Among 11 crystals that contain nitrogen, the one with a band gap of 3.05 eV, within 0.20 eV, was sought by calculating one candidate after another with PBE0 in VASP. The calculations start from structures that had already been relaxed with PBEsol.

The candidates are listed below together with their mean atomic mass, known in advance.

```
candidate          mean atomic mass (u)
Sc3Ga2InN6 (P2/m)                    39
Ga6AsP3N2 (P1)                       51
Ca3SbN (Pm-3m)                       51
Al5GaP3N3 (Cm)                       28
Sr2CaBiN (P4/mmm)                    88
Ti3AlN (Pm-3m)                       37
Li6Br3N (Fm-3m)                      30
Al3InN4 (P3m1)                       31
Si3Ge3N8 (P-6)                       30
ScAl2N3 (P3m1)                       23
AlGa2P2N (P3m1)                      40
```

Among crystals that contain nitrogen, a higher mean atomic mass has mostly gone along with a smaller band gap in earlier results, which served as a guide in this search.

The first candidate is ScAl2N3, whose band gap comes out as 4.94 eV.

Since the result lies above the target, the next candidate has a higher mean atomic mass. It is Sc3Ga2InN6, at 39 u, and it gives 3.16 eV.

This is the crystal the search was looking for, so no further candidates were examined.